## Searching among crystals of four elements for a chosen effective hole mass

Calculations with AM05, run in SIESTA, are used here to find which of 15 crystals of four elements has an effective hole mass of 1.615 mₑ, within a tolerance of 0.070 mₑ, testing one candidate at a time.

Previous calculations have established the band gap of every candidate. These values are collected in the following table.

```
candidate,structure,band gap (eV)
TlBiTeSe,C2/m,0.3
BaLaBiCl8,C2,2.9
K4HgAsP,R3m,1.0
Mg3Zn3Te2Se4,Cm,1.7
MgZn4Se2S3,R3m,1.7
Li2HfMoO6,R3,3.1
Sc2TaNbO8,Immm,2.1
Mg2Zn5CdO8,Pm,0.9
Li3Hg2SbO6,C2/m,0.7
NaBiTeSe,P3m1,0.9
ZnCd3Te2Se2,Amm2,0.6
Al5GaSb2As4,P1,1.0
KTiBiO4,P4/nmm,2.3
HfSi2GeO8,Cmm2,2.3
SiGeSn2O8,Cmm2,0.9
```

Earlier results for crystals of four elements show that those with a larger band gap mostly have a larger effective hole mass as well. This trend guides the choice among the candidates.

First in line is NaBiTeSe, with a result of 0.335 mₑ.

This is too low, so the next candidate should have a larger band gap: KTiBiO4, with 2.3 eV. It gives 1.141 mₑ.

A linear estimate from the two latest results suggests a band gap of roughly 3.1 eV. Among those not yet tried, Li2HfMoO6 is nearest, with 3.1 eV. Its result is 2.622 mₑ.

Following a straight line through the latest pair of results gives a band gap of about 2.6 eV. At 2.9 eV, BaLaBiCl8 is the closest candidate left, and it gives 1.643 mₑ.

The target of 1.615 mₑ has now been reached closely enough, and this crystal ends the search after four runs.